Finding a target band gap among crystals of 5 elements

Candidates come from a set of 8 crystals of 5 elements, and PBEsol calculations in ABINIT give the band gap of each in turn until one reaches 1.6 eV, within 0.1 eV.

The following table lists the formation energy for each candidate, taken from earlier calculations.

| candidate | structure | formation energy (eV/atom) |
|---|---|---|
| Ba4I2BrClF4 | I4mm | -3.110 |
| SrHfTiPbO6 | I-4 | -2.923 |
| Y3ScGa4In4N12 | P3m1 | -0.591 |
| BaSr3Mg2P3Cl3 | Cm | -1.368 |
| Zn2Hg2TeSe2S | P3m1 | -0.347 |
| BaSrTiPbO6 | Cm | -2.467 |
| Cs2K3CuTeO2 | P-4m2 | -1.049 |
| BaSrNbBiO6 | I-4 | -2.524 |

Earlier results for crystals of 5 elements show that those with a higher formation energy mostly have a smaller band gap. This guides the choice of the next candidate.

We start with Y3ScGa4In4N12, which gives 1.2 eV. This is too low, so the next candidate has a lower formation energy: Cs2K3CuTeO2, at -1.049 eV/atom. It gives 0.8 eV. For Cs2K3CuTeO2, the rule of thumb fails: the result moves away from the target. The formation energy is therefore only a rough guide, and we keep searching. To bring the result up toward the target, we choose a lower formation energy: BaSr3Mg2P3Cl3 with -1.368 eV/atom, giving 0.5 eV. The value for BaSr3Mg2P3Cl3 departs from the target instead of approaching it, so the formation energy alone does not guide the search reliably. Further candidates follow. Since the value is too low, the next choice is BaSrTiPbO6, with a lower formation energy of -2.467 eV/atom. The calculation returns 1.6 eV. This crystal is the one the search looks for, so the search ends here.